We seek the share of Zn replaced by Mg at which Zn5Cd3Se3S5 (Cm) has a volume per atom of 24.1 Å³, within 0.1 Å³. The answer comes from PET-MAD-S 1.6 calculations in UPET. The calculations can be done at 0, 20, 60, 80 and 100 % only.

The search begins at 100 %, with a result of 24.9 Å³. The search started from an extreme setting. That run gave a value that was too high. All remaining settings therefore lie on one side. The next choice was 60 %, which gave 24.1 Å³. This is within the tolerance, and the search ends.